Using HSEsol in VASP 6.6.1, we calculate the minimum direct gap of 10 crystals of two elements, one at a time, until we find one at 8.567 eV within 0.100 eV. For the geometry, we relied on structures that had already been relaxed with r2SCAN. The following table gives the known mean atomic mass for every candidate.

| candidate | structure | mean atomic mass (u) |
|---|---|---|
| CeO2 | fluorite | 57.4 |
| SiGe | Pmma | 50.4 |
| BaS | rock salt | 84.7 |
| InN | rock salt | 64.4 |
| BaSe | rock salt | 108.2 |
| IrAs3 | Im-3 | 104.2 |
| TiO2 | I4_1/amd | 26.6 |
| BaO | rock salt | 76.7 |
| NaF | rock salt | 21.0 |
| CdS | wurtzite | 72.2 |

We can use what earlier results tell us about crystals of two elements. In these, the ones with a higher mean atomic mass mostly have a smaller minimum direct gap, and this steers the search.

Our first calculation is for InN, with a result of 1.758 eV. That is too low, so next we take a crystal with a lower mean atomic mass: NaF, whose mean atomic mass is 21.0 u. It gives 8.567 eV. This is the crystal that meets the target, found after two runs.